The question is which shear strain between [100] and [010] brings the mean nearest-neighbour distance of ScInN2 (C2/m) to 2.249 Å, within 0.002 Å. Calculations with PBEsol in VASP answer it. The available settings are 0, +1.12, +2.25 and +3.38 %. No others can be run.

First setting: 0 %. Result: 2.261 Å. The first setting lay at the edge of the range. The resulting value was too high. The search could only continue in one direction. It continued with +2.25 %. The value there is 2.239 Å. Fitting a straight line to the last two points puts the target at about +1.2 %. The run at +1.12 %, the nearest option, gives 2.250 Å. The result lies within the tolerance. No further runs are needed.